**Lattice parameter c of AlBAsN (R3m) as a function of pressure**

Search over pressure for AlBAsN (R3m). Goal: lattice parameter c = 39.099 Å within 0.030 Å. Runs: rev-vdW-DF2, VASP 6.6.1. Runs are available only at 0, 0.5, 1 and 2 GPa.

Start at 0.5 GPa. Result: 39.501 Å. The result is too high, and pressure usually shortens the lattice parameters. That points to 1 GPa, which was run next and gives 39.363 Å. From a linear fit to the last two runs, target near 1.96 GPa. Closest setting 2 GPa gives 39.117 Å. The result is close enough to 39.099 Å. Search ends.

All runs described above, in the order they were made:

\begin{tabular}{lr}
\hline
pressure (GPa) & c (Å) \\
\hline
0.5 & 39.501 \\
1 & 39.363 \\
2 & 39.117 \\
\hline
\end{tabular}